At what biaxial strain in the (0001) plane does the volume per atom of Mg2HgTe2Se (P3m1) come to 31.30 Å³, within 0.06 Å³? The runs below, done with PBE+D3(BJ) in SIESTA 5.4.2, answer this. I should say that runs are possible at -1.2, 0, +1.2 and +2.4 % and at nothing in between.

At 0 %, the first calculation gave 31.66 Å³. The value so far is too high. Since stretching a crystal usually gives it more volume, the next setting belongs on the side that corrects this, so I tried -1.2 %, which gives 31.30 Å³. That meets the target within the tolerance, so there was no need to go further. In all, the search used two runs.